**Cd2AsPTe6 (Cm) and strain along [010] under uniaxial stress: a step-by-step search for a wanted volume per atom**

The task is to find the strain along [010] under uniaxial stress at which Cd2AsPTe6 (Cm) has a volume per atom of 30.40 Å³, give or take 0.02 Å³. We use PBE+D3(BJ) in Quantum ESPRESSO 7.5 and try one setting after another. Only -1.5, -0.75, 0, +0.75 and +1.5 % are available as settings for the runs, and any answer must be chosen from among them.

We begin with a first run at 0 %, which gives 30.50 Å³. With a value that is too high, we can use what physics tells us to pick the next setting. In this case stretching a crystal usually gives it more volume, which points toward -1.5 %, and that setting gives 30.27 Å³. Using a straight line through the last two points, we estimate that the target lies at about -0.65 %. The run at -0.75 %, the nearest available setting, yields 30.39 Å³. That result is close enough to the target, 30.40 Å³, and the search ends after three runs.

For reference, here are all of these runs again, in the order they were made.

| strain (%) | volume per atom (Å³) |
|---|---|
| 0 | 30.50 |
| -1.5 | 30.27 |
| -0.75 | 30.39 |